Selecting from point defects in crystals that contain zinc by maximum gap near the Fermi level

Among 15 point defects in crystals that contain zinc, we look for a maximum gap near the Fermi level of 0.738 eV, allowing a tolerance of 0.090 eV. The maximum gap near the Fermi level is computed with PBEsol in VASP, one candidate at a time. The distance to the site's neighbours of each candidate is known from earlier calculations and is listed in the following table.

```
candidate	crystal structure	defect	mean distance to neighbours (Å)
ZnSnO3	R3c	In-doped, cell of 40 atoms	2.101
MgZn3S4	P3m1	25% As	2.458
Zn2SeS	P-4m2	In-doped, cell of 32 atoms	2.591
ZnBeSi2As4	I-4	In-doped, cell of 32 atoms	2.578
Zn4SeS3	P-43m	Ga-doped, cell of 32 atoms	2.467
ZnTe	zinc blende	C-doped, cell of 32 atoms	2.414
ZnAl2S4	I-4	10% Ge	2.403
Mg5ZnO6	C2/m	In-doped, cell of 24 atoms	2.241
ZnCdTeSe	R3m	Ag-doped, cell of 28 atoms	2.671
MgZnSnSe4	I-4	Ga-doped, cell of 35 atoms	2.434
ZnCd6Te7	Cm	8.33% In	2.908
ZnSe	P6_3mc	In-doped, cell of 36 atoms	2.681
ZrZnO3	R3c	Al-doped, cell of 40 atoms	1.876
ZnCd3Te4	P-43m	Ga-doped, cell of 32 atoms	2.756
ZnGeN2	R3m	Bi-doped, cell of 28 atoms	2.305
```

Among point defects in crystals that contain zinc, a larger distance to the site's neighbours has mostly gone together with a smaller maximum gap near the Fermi level in earlier results, and the choice of candidates is guided by this. We start with ZnAl2S4 with 10% Ge, which gives 1.749 eV. The value exceeds the target, so we turn to a larger distance to the site's neighbours and calculate In-doped ZnSe (2.681 Å), which yields 0.968 eV. A straight line through the last two results puts the target at a distance to the site's neighbours of about 2.763 Å. Of the crystals left, Ga-doped ZnCd3Te4 comes nearest, with 2.756 Å, and gives 0.515 eV. For the wanted crystal, the guiding rule and the computed results point to a distance to the site's neighbours in the range from 2.681 Å to 2.756 Å. None of the candidates not yet tried lies within that range, and so the search stops after the three runs. The nearest value we obtained was 0.515 eV, for Ga-doped ZnCd3Te4.